The aim of this search is to find the biaxial strain in the (0001) plane at which the density of NbWS4 (P-6m2) reaches 6.152 g/cm³, within 0.010 g/cm³. The question is answered with PBE+D3(BJ) calculations in the unnamed code. Runs can be carried out only at -1, -0.5, 0, +0.5 and +1 %, so the answer has to be found among these settings.

The search begins at 0 %, where the result is 6.212 g/cm³.

Stretching a crystal usually lowers its density, as is known from physics. With the current value too high, this fixes the side on which the next setting lies, and +1 % was therefore run. Its result was 6.102 g/cm³.

A straight line through the last two results reaches the target at about +0.55 %. The nearest available setting is +0.5 %, which gives 6.156 g/cm³.

The value now agrees with the target of 6.152 g/cm³ within the tolerance, and the search is complete after three runs.